A survey of crystals that contain lanthanum in pursuit of a target mean nearest-neighbour distance

Among 11 crystals that contain lanthanum, the search is for a crystal with a mean nearest-neighbour distance of 2.3091 Å, allowing 0.0400 Å. Each candidate's mean nearest-neighbour distance is computed in turn with PBEsol in VASP.

The candidates are listed below together with their mean atomic mass, which is known beforehand.

| candidate | structure | mean atomic mass (u) |
|---|---|---|
| La2YSc3O9 | P3m1 | 43.04 |
| La2Au4HgGe | R-3m | 167.37 |
| La2Zr2O7 | Cmc2_1 | 52.02 |
| LaSn2 | Cmce | 125.44 |
| LaLuO3 | Pnma | 72.38 |
| LaFeO3 | Imma | 48.55 |
| LaAl3 | P6_3/mmc | 54.96 |
| LaGaHg | P-6m2 | 136.41 |
| LaSc3N4 | I4/mmm | 41.23 |
| LaZnHg2 | Heusler | 151.37 |
| LaGdO3 | P3m1 | 68.83 |

Among crystals that contain lanthanum, previous calculations indicate that a higher mean atomic mass usually goes with a larger mean nearest-neighbour distance. This trend informs which candidate to examine next. Beginning with LaZnHg2, the mean nearest-neighbour distance is found to be 3.1102 Å. The result exceeds the target, and the search turns to a lower mean atomic mass. The choice is LaGdO3, at 68.83 u, which yields 2.3350 Å. This is the crystal the search was meant to find, and it took two runs to reach it.